Which of 11 crystals of space group Pmn2_1 that contain oxygen has a bulk modulus of 139 GPa, within 5 GPa, is settled here by calculating the candidates one after another with SevenNet-0 in SevenNet. Earlier calculations give the formation energy of each candidate, as listed below.

| candidate | formation energy (eV/atom) |
|---|---|
| TiSiO4 | −2.808 |
| CdCu2SiO4 | −1.357 |
| MgHgO2 | −1.413 |
| YTi2CuO6 | −2.757 |
| PbSO4 | −1.491 |
| LaYSc2O6 | −3.572 |
| Cs3KP2O6F2 | −2.433 |
| LiYTi2O6 | −3.095 |
| MgCuO2 | −1.517 |
| KLaC2O6 | −2.220 |
| YTi2AgO6 | −2.730 |

Within crystals of space group Pmn2_1 that contain oxygen, earlier results show that the bulk modulus is mostly lower where the formation energy is higher. This tendency guides the selection.

First, TiSiO4 is calculated, giving a bulk modulus of 244 GPa. Next comes PbSO4, chosen for its higher formation energy of −1.491 eV/atom because the last result was too high, and it yields 38 GPa. Drawing a straight line through the last two results places the target near a formation energy of −2.137 eV/atom. The closest remaining candidate is KLaC2O6, with −2.220 eV/atom, which yields 41 GPa. Next comes YTi2AgO6, chosen for its lower formation energy of −2.730 eV/atom because the last result was too low, and it yields 140 GPa. This crystal is therefore the one that was sought.